Finding a target shear modulus among crystals that contain carbon

The target is a shear modulus of 179.2 GPa, with a tolerance of 5.0 GPa, among 12 crystals that contain carbon. Each candidate is calculated separately with r2SCAN in the unnamed code.

Earlier calculations give the formation energy for every candidate, listed below.

| candidate | formation energy (eV/atom) |
|---|---|
| TiMoC (I4_1md) | −0.474 |
| Hf2NbCN2 (P-3m1) | −1.417 |
| Zr2MoC2N (P3m1) | −0.904 |
| TaC (P-62m) | −0.231 |
| YB2C2 (P4/mbm) | −0.589 |
| TiTaCN (P4/mmm) | −1.222 |
| MoSiC2 (P6_3mc) | 0.218 |
| Hf2TiC3 (P-3m1) | −1.070 |
| ZrWC (P3m1) | −0.417 |
| SnC (rock salt) | 1.221 |
| SiGe6Sn4C (Cm) | 0.252 |
| NbVCS (R3m) | −0.862 |

For crystals that contain carbon, earlier results link a higher formation energy to a lower shear modulus in most cases. This is used to pick the next candidate.

I started with TiTaCN and got a shear modulus of 206.3 GPa. That is too high, so the next pick has a higher formation energy: NbVCS, with −0.862 eV/atom. It gives 88.9 GPa. Drawing a straight line through the last two results gives a formation energy of roughly −1.139 eV/atom. The closest remaining match is Hf2TiC3 at −1.070 eV/atom, with a result of 189.2 GPa. A linear estimate from the last two points places the target near a formation energy of −1.049 eV/atom. The nearest candidate left is Zr2MoC2N (−0.904 eV/atom), which gives 164.8 GPa. The closest we got was 189.2 GPa for Hf2TiC3. Based on the computed values and the rule the search followed, the formation energy we are looking for should lie between −1.070 eV/atom and −0.904 eV/atom. There is no untried candidate in that range, so the search stops here.